# Finding a crystal with a chosen band gap among crystals that contain germanium

The aim is to find, among 9 crystals that contain germanium, one whose band gap comes to 3.270 eV, within 0.100 eV. I ran WC in PySCF for one candidate at a time. Before these calculations, the crystal structures were relaxed with PBEsol. The table below gives the known mean atomic mass of every candidate.

| candidate | structure | mean atomic mass (u) |
|---|---|---|
| Si2GeSnO8 | C2 | 31.3 |
| SiGe3 | P6_3mc | 61.5 |
| Pt4SiGe | P-6 | 146.8 |
| GeO2 | rutile | 34.9 |
| GdRu2Ge2 | I4/mmm | 100.9 |
| Ge2Bi2Se5 | Cm | 106.5 |
| GeSn3Se4 | R3m | 93.1 |
| GeSn3TeSe3 | Cm | 99.2 |
| Si3Ge | P-4m2 | 39.2 |

Earlier results show that, among crystals that contain germanium, a higher mean atomic mass mostly goes with a smaller band gap. This guided which candidate I tried next.

First I calculated Si3Ge and got 0.352 eV.

The value lies below the target, so I went on to Si2GeSnO8, whose mean atomic mass is lower (31.3 u). It gave 3.384 eV.

The last two results place the target at a mean atomic mass of about 31.6 u on a straight line. Nearest among the remaining crystals is GeO2 (rutile) (34.9 u), which gave 1.456 eV.

After three runs, I stopped the search without a match. Judging from the results so far and the rule that guided the search, the wanted crystal should have a mean atomic mass between 31.3 u and 34.9 u, but none of the untried candidates lies in that range. The closest result was that of Si2GeSnO8, at 3.384 eV.